Using VASP 6.6.1 with PBE, we change the biaxial strain in the (001) plane for AlNi (CsCl type) until its mean nearest-neighbour distance lies within 0.0004 Å of 2.5101 Å. No setting other than -1, -0.5, 0, +0.5 and +1 % can be run.

At 0 %, the first result is 2.5053 Å. The value so far is too low. Since stretching a crystal usually moves its atoms apart, the next setting is +0.5 %, which gives 2.5074 Å. From a straight line through the last two points, the target lies at about +1.14 %. At +1 %, the nearest available setting, the run gives 2.5102 Å. The result is close enough to 2.5101 Å, and the search ends here.

The table lists all runs described above in the order in which they were made.

| strain (%) | mean nearest-neighbour distance (Å) |
|---|---|
| 0 | 2.5053 |
| 0.5 | 2.5074 |
| 1 | 2.5102 |